### Search among crystals of space group Cc for a given minimum optical phonon frequency

Which of 10 crystals of space group Cc has a minimum optical phonon frequency of 41.0 cm⁻¹, within 3.0 cm⁻¹? The minimum optical phonon frequency is calculated with PBEsol in the unnamed plane-wave code, one candidate at a time.

Known values of the mean atomic mass for all candidates:

| candidate | mean atomic mass (u) |
|---|---|
| MgCd2Se3 | 81 |
| In2S3 | 65 |
| TiSiN2O | 24 |
| Al2S3 | 30 |
| CdPbAsP | 106 |
| MgAg2SnTe3S | 97 |
| Ga2TeSeS | 76 |
| Ca2MgTe3 | 81 |
| Ge2SnN4 | 46 |
| ZnCd2Se3 | 88 |

For crystals of space group Cc, earlier results link a higher mean atomic mass to a lower minimum optical phonon frequency in most cases. The choice of the next candidate follows this trend.

The first candidate is Ca2MgTe3, with a minimum optical phonon frequency of 22.8 cm⁻¹. The result is too low. A crystal with a lower mean atomic mass follows, In2S3 at 65 u, and gives 46.9 cm⁻¹. A linear estimate from the last two results points to a mean atomic mass of about 69 u. The closest remaining candidate is Ga2TeSeS, at 76 u, which gives 43.5 cm⁻¹. Its result meets the target of 41.0 cm⁻¹ within the tolerance, and the search among the crystals ends.